At which strain along [001] under uniaxial stress the mean nearest-neighbour distance of K2Te (antifluorite) reaches 3.507 Å, within 0.001 Å, is determined below by a series of PET-OMat-S+D3(BJ) calculations in UPET. The available runs are restricted to the settings -1, 0, +1 and +2 %.

The initial run is made at 0 % and gives 3.501 Å. It is known that stretching a crystal usually moves its atoms apart. With the present value too low, the appropriate next setting is +2 %, and it gives 3.512 Å. A linear estimate from the last two runs places the target near +1.1 %. The closest setting available, +1 %, yields 3.507 Å. This meets the target within the tolerance, and the search is concluded.